This search looks for the biaxial strain in the (010) plane at which the mean nearest-neighbour distance of Ti2W3 (Fmmm) comes to 2.68 Å, within 0.01 Å, using PBE in VASP. Only the settings -2.25, -1.5, -0.75 and 0 % are available for runs.

The first run, at 0 %, gives 2.74 Å. Because stretching a crystal usually moves its atoms apart, a result that is too high points to -0.75 % as the next setting. That run gives 2.72 Å. The last two runs, joined by a straight line, point to roughly -2.25 %. At -2.25 %, the nearest available setting, the result is 2.68 Å. The target of 2.68 Å is met within the tolerance, so no further run is needed.